The biaxial strain in the (0001) plane at which the strain normal to the plane of W2Te2SeS (P3m1) reaches -0.96 %, within 0.20 %, is sought by calculations with SevenNet-0+D3(BJ) in SevenNet. No settings other than -3, -1.5, +1.5 and +3 % were considered in the runs.

A first run at -1.5 % gives 1.22 %. It is known that a crystal that is stretched in a plane usually gets thinner across it. As the current value is too high, +3 % is run next and gives -1.91 %.

The target is estimated at about +1.6 % by a straight line through the last two points. A run at +1.5 %, the nearest available setting, gives -1.04 %. This is within the tolerance, and the search is ended.